## Screening films that contain tungsten for a given density of states near the Fermi level

Among 11 films that contain tungsten, I looked for one with a density of states near the Fermi level of 0.294 states/eV per atom (within 0.020 states/eV per atom), calculating candidates one by one with PBE in VASP. Listed here is the mean nearest-neighbour distance of each candidate, as obtained in earlier calculations.

| candidate | crystal structure | film | mean nearest-neighbour distance (Å) |
|---|---|---|---|
| W2MoSi6(110) | Fmmm | 3.9 Å | 2.39 |
| GaW4S8(001) | F-43m | 9.8 Å | 2.33 |
| HfWN2(11-20) | P-6m2 | 7.4 Å | 2.12 |
| WMoSi2As2(100) | – | 8 Å, As at the surface | 2.63 |
| W2Mo(010) | Fmmm | 11.3 Å | 2.69 |
| TaW2Mo2(010) | Fmm2 | 6.8 Å | 2.71 |
| VWO4(010) | Cmmm | 6.9 Å | 1.94 |
| PdWSi(010) | Pnma | 7.3 Å | 2.41 |
| WC(10-10) | NiAs type | 12.6 Å | 2.17 |
| WSiC2(11-20) | P6_3mc | 7.8 Å | 1.90 |
| ZrWC(11-20) | P3m1 | 4.7 Å | 2.10 |

As a guide, earlier results for films that contain tungsten suggest that a larger mean nearest-neighbour distance usually goes with a higher density of states near the Fermi level, and candidates are chosen on that basis.

The first candidate is GaW4S8(001), with a calculated density of states near the Fermi level of 0.358 states/eV per atom.

Since the result is above the target, I chose a crystal with a smaller mean nearest-neighbour distance, namely HfWN2(11-20) (2.12 Å), which gave 0.564 states/eV per atom.

The rule of thumb failed for HfWN2(11-20), whose result lies further from the target. Clearly the mean nearest-neighbour distance is not the only influence. Since the result is above the target, I chose a crystal with a smaller mean nearest-neighbour distance, namely WSiC2(11-20) (1.90 Å), which gave 0.297 states/eV per atom.

That matches the target of 0.294 states/eV per atom, so this crystal is the one looked for.